Solving for the biaxial strain in the (001) plane at which BaZrO3 (cubic perovskite) reaches a target mean nearest-neighbour distance

At which biaxial strain in the (001) plane does the mean nearest-neighbour distance of BaZrO3 (cubic perovskite) come to 2.280 Å, within 0.002 Å? We answer this with PBE calculations in VASP 6.6.1. Only the following settings can be computed: -2.25, -1.5, -0.75 and 0 %.

The first run is at -1.5 %. It gives 2.269 Å. The value so far is too low. We know that stretching a crystal usually moves its atoms apart. The next setting is therefore -0.75 %. It gives 2.281 Å. This is close enough. The search is complete after two runs. An interpolation between the runs puts exactly 2.280 Å at about -0.813 %.